We look for a crystal among 11 crystals that contain indium whose volume per atom is 12.733 Å³, to within 0.700 Å³. Each candidate is calculated in turn with PET-OMat-S, using UPET. The following table lists the candidates together with their known mean atomic mass.

```
candidate           mean atomic mass (u)
InN (wurtzite)                      64.4
GaIn2N3 (P-3m1)                     56.9
ScInSeS2 (P2/m)                     60.6
Ga2InSb2As (Imm2)                   95.5
AlGaIn2As3P (Pmm2)                  72.8
In2Au3Sb5 (R3m)                    142.9
YInN2 (Cmmm)                        57.9
YSc2InN4 (P2/m)                     43.7
InAuO2 (P6_3/mmc)                   85.9
Sc3InN4 (Pm-3m)                     38.2
Sc3AlInN5 (R3m)                     34.7
```

Among crystals that contain indium, a higher mean atomic mass has mostly gone together with a larger volume per atom in earlier results. The search uses this as a guide.

Starting with In2Au3Sb5, we obtain a volume per atom of 32.268 Å³.

Since the value is too high, the next candidate is InN, with a lower mean atomic mass of 64.4 u. Its result is 16.087 Å³.

From a linear estimate through the last two results, the target lies near a mean atomic mass of 48.1 u. The closest remaining candidate is YSc2InN4, at 43.7 u, which gives 12.707 Å³.

This crystal is the one sought, and the search ends with three runs in total.